We look for the pressure that brings the volume per atom of LiAg3H4F8 (R-3m) to 11.0 Å³ (tolerance 0.1 Å³), using PBEsol in VASP. Runs are possible only at 0, 1.5, 3 and 6 GPa.

A run at 3 GPa opens the search with 11.6 Å³. The current result is too high. It is known that pressure lowers the volume per atom. This points to 6 GPa, which gives 11.0 Å³. The result is close enough to the target of 11.0 Å³. The search stops here.